The goal is a lattice parameter c of 3.707 Å for Cr2FeRuN (P4/mmm), within 0.001 Å. We look for the pressure that gives it. The runs use PBE in SIESTA. The catch is that runs exist for 0, 1.5, 3 and 4.5 GPa and for nothing in between.

The search begins at 0 GPa, which gives 3.712 Å. The value came out too high. What we know is that pressure usually shortens the lattice parameters. So 1.5 GPa is the sensible next step. It gives 3.707 Å. That result falls inside the tolerance. The search ends here, with two runs in total.